Among 10 crystals of space group P31m, one was sought with an effective hole mass of 0.42 mₑ, within 0.03 mₑ. The PBEsol calculations, run in VASP, took one candidate at a time. Earlier calculations had already given the band gap of each candidate, as listed below.

| candidate | band gap (eV) |
|---|---|
| Al5InN6 | 3.0 |
| Al5InP6 | 1.7 |
| AlGa2B3N6 | 3.7 |
| Lu2Y3AlO9 | 4.3 |
| Al2GaB3N6 | 3.9 |
| Al5InSb6 | 0.8 |
| MgZn3Cd2O6 | 0.6 |
| GeSn5C6 | 1.2 |
| GaIn5P6 | 0.7 |
| Al5InAs6 | 1.5 |

For crystals of space group P31m, earlier results suggested that a larger band gap usually meant a larger effective hole mass, so the search followed that lead. Al5InN6 was calculated first. Its effective hole mass came to 0.68 mₑ. The value was too high, pointing to a smaller band gap. The next candidate, Al5InP6 with 1.7 eV, gave 0.40 mₑ. With that result, the search had found its crystal after two runs.